We look for the strain along [001] under uniaxial stress at which Ba2ZrTiO6 (P4/mmm) has a density of 6.16 g/cm³, within 0.01 g/cm³, and run r2SCAN calculations in VASP to find it. Only -2, -1, 0, +1 and +2 % are available as settings for the runs.

We begin with 0 %, which gives 6.13 g/cm³.

With the value too low, we turn to -1 %, because stretching a crystal usually lowers its density. This run gives 6.16 g/cm³.

The result falls within the tolerance, and we stop after two runs.